Screening crystals that contain selenium for a given formation energy

Candidates: 15 crystals that contain selenium. Wanted: a formation energy of −0.87 eV/atom, allowing 0.03 eV/atom. Each is calculated in turn with PBEsol in VASP. Each candidate's mean atomic mass, known beforehand, is listed below.

\begin{tabular}{lr}
\hline
candidate & mean atomic mass (u) \\
\hline
Sr2SeSO6 (Pm) & 38.2 \\
Mn2BiSbSe4I2 (Cm) & 101.0 \\
ZnCd2TeSe2 (Immm) & 96.0 \\
Al3GaSe4 (I-42m) & 58.3 \\
Zn3Be2Se4S (R3m) & 56.2 \\
Cu2HgGeTeSeS2 (Cm) & 83.9 \\
Pd3TeSe5 (P31m) & 93.5 \\
Mg3Pb5SeS7 (R3m) & 88.3 \\
Pb4Se3S (P4/mmm) & 137.2 \\
VCuSeO (Pmm2) & 52.4 \\
SrLi2Ta2Se7 (I4/mmm) & 84.7 \\
AlAuTeSe (P4mm) & 107.6 \\
Sb4Te2Se (R-3m) & 117.3 \\
ZnCd3HgSe5 (Cm) & 99.8 \\
ZnHg2PbSe4 (R3m) & 123.7 \\
\hline
\end{tabular}

In earlier results for crystals that contain selenium, a higher formation energy was mostly found together with a higher mean atomic mass. This steers the choice.

1. The first crystal calculated is Mn2BiSbSe4I2, giving −0.40 eV/atom.
2. Since the last result is too high, tried Cu2HgGeTeSeS2 (a lower mean atomic mass, 83.9 u) and got −0.22 eV/atom.
3. The result for Cu2HgGeTeSeS2 runs counter to the rule and away from the target, which shows the mean atomic mass is not all that matters. The search goes on. Since the last result is too high, tried VCuSeO (a lower mean atomic mass, 52.4 u) and got −0.88 eV/atom.

This crystal meets the target of −0.87 eV/atom. Search ended after three runs.